### Which of the crystals of four elements has the wanted volume per atom

Let's find which of 17 crystals of four elements reaches a volume per atom of 14.84 Å³, within 0.20 Å³. The volume per atom of each candidate comes from PBE+U in VASP 6.6.1, one at a time. For each candidate the mean atomic mass is already available, as listed below.

| candidate | structure | mean atomic mass (u) |
|---|---|---|
| YV2BiO8 | I-4m2 | 43.98 |
| MgVTlO4 | Pnma | 49.09 |
| RbMn2Tl7O6 | C2/m | 107.62 |
| Ba2MnGaO5 | Ima2 | 53.26 |
| TiFe4GeO8 | I-4m2 | 33.70 |
| Gd2FeRh5B2 | P4/mbm | 90.65 |
| Li5FeNi4O10 | R-3m | 24.27 |
| K2Fe2Ge2O7 | Cm | 34.40 |
| MgCr2P4O14 | P-1 | 22.68 |
| Cd2CoGe2O7 | P-42_1m | 45.08 |
| V2Mn9CrO16 | C2/m | 32.30 |
| V3Mn3Tl4O12 | F222 | 60.32 |
| Ca2Co2SiO7 | P-42_1m | 28.18 |
| CaNdCoO4 | Cmcm | 43.89 |
| Na4Ti3V2O12 | P-3 | 25.21 |
| MnCoAs2O7 | C2 | 34.16 |
| MnAg5BiO6 | P-31c | 69.17 |

Earlier results for crystals of four elements show that those with a higher mean atomic mass mostly have a larger volume per atom. That gives us a way to choose the next candidate.

First we calculate K2Fe2Ge2O7. The result is 13.16 Å³. Since that's too low, we look for a higher mean atomic mass. For MgVTlO4 the mean atomic mass is 49.09 u, and the result is 14.72 Å³. So this crystal is the match, and the search ends after two runs.